Which of the crystals that contain germanium has the wanted effective electron mass

The task: among 13 crystals that contain germanium, find one with an effective electron mass of 1.302 mₑ, within 0.010 mₑ. Each candidate is calculated in turn with MS2 in VASP 6.6.1. All structures come from an earlier relaxation with PBE. Earlier calculations give the minimum direct gap of each candidate. The table lists them.

```
candidate	structure	minimum direct gap (eV)
Ge5Te2SeS2	I4mm	0.56
TiGeO4	Pmn2_1	1.94
HfGeO4	Cmmm	1.75
GeSnO4	F-43m	2.14
GeSnTeSe	R3m	0.42
SiGeO4	P2_1	4.36
Mg4SiGeO8	P3m1	4.13
Ge2CSO	Cc	1.95
Si2GeN4	Pm	3.77
GeCO4	F-43m	3.23
Hf2SiGeO8	I-4	4.87
Si9Ge	R3m	1.95
ZrGeO4	Pmn2_1	2.07
```

A rule from earlier results applies to crystals that contain germanium. Those with a larger minimum direct gap mostly have a larger effective electron mass. So the minimum direct gap guides the choice.

We start with SiGeO4. The result is 0.568 mₑ.

Too low. We move to a larger minimum direct gap and pick Hf2SiGeO8 (4.87 eV). The result is 1.296 mₑ.

That is close enough to 1.302 mₑ. The search ends after two runs.